Runs with PBEsol in Quantum ESPRESSO determine at which biaxial strain in the (001) plane the mean nearest-neighbour distance of NaMnO2 (P-1) comes to 2.0016 Å, within 0.0009 Å. The available settings are limited to -3.6, -2.4, -1.2 and 0 %.

First run at 0 %: 2.0137 Å. So far the result is too high, and because stretching a crystal usually moves its atoms apart, the search moves to −1.2 %: 2.0076 Å. A straight line through the last two runs reaches the target at about −2.4 %. The nearest available setting, −2.4 %, gives 2.0014 Å. That is close enough to the target, so the search stops here.